This search asks which pressure gives HfTiPb2O6 (P4/mmm) a lattice parameter a of 4.0648 Å, to within 0.0030 Å. Each step is a PBE calculation in VASP 6.6.1. Only the settings 0, 2, 4 and 8 GPa are available for calculation.

The search opens at 0 GPa with a result of 4.0822 Å. The current value is too high. It is known that pressure usually shortens the lattice parameters, so the search shifts to 2 GPa and finds 4.0661 Å. With 4.0661 Å at 2 GPa, the search reaches its goal of 4.0648 Å after two runs.